Task: determine the biaxial strain in the (001) plane for which the density of Pt5Rh3 (I4/mmm) equals 18.06 g/cm³ to within 0.01 g/cm³, using r2SCAN calculations in the unnamed plane-wave code. Only -0.5, 0, +0.5 and +1 % may be used as settings for the runs.

Run 1 at 0 %: 18.14 g/cm³.

So far the result is too high, and stretching a crystal usually lowers its density. This points to +0.5 %, where we obtain 18.06 g/cm³. That lies within the tolerance, and the search is complete after two runs.